# Screening crystals that contain sulfur for a given band gap

This section identifies which of 12 crystals that contain sulfur reaches a band gap of 3.249 eV to within 0.100 eV. Each candidate is calculated in turn with HSE03 in VASP. The geometries entering these calculations had been relaxed with PBEsol.

The mean atomic mass of each candidate is already known and is listed below.

```
candidate    structure  mean atomic mass (u)
Mg3HgTe3S         P3m1                    86
LiAlS2            P3m1                    25
V2CuS4          spinel                    42
Na2SO4            Fddd                    20
Mg3CdTe2SeS       Pmm2                    69
Hg2SeS           P-4m2                   128
ZnHgS2            P3m1                    83
MnS             Cmc2_1                    43
Mg2SeS            R-3m                    40
BaS          rock salt                    85
CuH2SO5            P-1                    20
CdHgTeS            R3m                   118
```

Among crystals that contain sulfur, a higher mean atomic mass mostly goes with a smaller band gap, according to earlier results. The search uses this trend.

We start with Hg2SeS, which gives 0.000 eV. Being below the target, the result calls for a lower mean atomic mass. The next candidate, ZnHgS2 at 83 u, gives 1.301 eV. This is below the target, so a crystal with a lower mean atomic mass is next: MnS, with 43 u. It gives 3.257 eV. This matches the target of 3.249 eV, so the search ends with this crystal.